The aim was a transverse speed of sound of 2.64 km/s for CdO (rock salt), with a tolerance of 0.03 km/s, reached by varying the share of Cd replaced by Zn. All runs were done in VASP at the PBE level. Runs were available for 0, 25, 50, 75 and 100 %, and only for these.

The search began at 100 %, which gave 3.05 km/s.

Next came 50 %, which gave 2.63 km/s. It was chosen because the first run, made at an extreme setting, had given a value that was too high, leaving settings on one side only.

This lay close enough to 2.64 km/s, and the search was ended after two runs.

Interpolation between the runs put exactly 2.64 km/s at about 51.2 %.